Calculations with PBEsol in GPAW locate the thickness of a film with (100) faces that brings the surface energy of FeB2 (Pnma) to 3.053 J/m², within 0.004 J/m². The runs are restricted to 4.8, 7.2, 9.6 and 11.9 Å.

Initially, at 11.9 Å, the value is 3.138 J/m². The next run uses 9.6 Å and gives 3.137 J/m². It lies on the only remaining side, because the first run, at an extreme setting, was too high. A further step, to 4.8 Å, yields 3.056 J/m². The result matches the target of 3.053 J/m² within the tolerance, so the search ends after three runs.

A complete list of the runs, in the order made, follows.

| thickness (Å) | surface energy (J/m²) |
|---|---|
| 11.9 | 3.138 |
| 9.6 | 3.137 |
| 4.8 | 3.056 |